Determination of the strain along [0001] under uniaxial stress that yields a prescribed phonon-limited hole mobility at 300 K across the stress in BaAlSiH (P3m1)

Calculations with PBEsol in Quantum ESPRESSO 7.5 are used to find the strain along [0001] under uniaxial stress for which BaAlSiH (P3m1) attains a phonon-limited hole mobility at 300 K across the stress of 149.09 cm²/(V s), to within 1.00 cm²/(V s). The mobility also draws on other calculations: HSE06 bands from VASP, and GGA electron–phonon couplings from Quantum ESPRESSO. The settings considered here are restricted to -2.4, -1.6, -0.8 and 0 %.

Starting at 0 %, the calculation gives 122.45 cm²/(V s). The first calculation used the setting at one end of the range and gave a value below the target. The search was accordingly restricted to the remaining side, where -1.6 % yielded 135.63 cm²/(V s). The last step went in the right direction but not far enough, so -2.4 % is tried next. It gives 148.95 cm²/(V s). The result is therefore sufficiently close to the target of 149.09 cm²/(V s), and no further runs were needed.

For reference, the runs discussed above are collected in the table below in the sequence in which they were carried out.

\begin{tabular}{lr}
\hline
strain (\%) & phonon-limited hole mobility at 300 K across the stress (cm²/(V s)) \\
\hline
0 & 122.45 \\
-1.6 & 135.63 \\
-2.4 & 148.95 \\
\hline
\end{tabular}